# The pressure at which Ni3PtSi3Ge (Pm) attains a prescribed density

The target is a density of 8.811 g/cm³ for Ni3PtSi3Ge (Pm), with a tolerance of 0.020 g/cm³. The pressure is varied between runs, each calculated with PBEsol in VASP. At settings other than 0, 2, 4 and 8 GPa, no runs could be done.

At 0 GPa, the first calculation yields 8.460 g/cm³. The current result is too low, and pressure raises the density. This fixes the side on which the next setting is chosen. At 4 GPa the calculation gives 8.644 g/cm³. A straight line through the last two runs reaches the target at about 7.6 GPa. The nearest available setting is 8 GPa, which gives 8.814 g/cm³. This lies within the tolerance, and the search ends after three runs.